Question for this entry: at which biaxial strain in the (001) plane does the minimum direct gap of Y3In5N8 (Cmm2) come to 1.471 eV (within 0.030 eV)? I answer it with PBE runs in SIESTA. The crystal structures had been relaxed with LDA before these calculations. I can only run the calculations at -2.4, -1.2, 0, +1.2 and +2.4 %.

Starting at 0 %, I get 1.249 eV. That is too low, and one run does not tell me which way to go, so I made a second run at −1.2 %. It gives 1.370 eV. By a straight line through the last two results, the target lies at about −2.2 %. I ran the nearest setting, −2.4 %, and got 1.464 eV. This is within tolerance, so the search ends after three runs.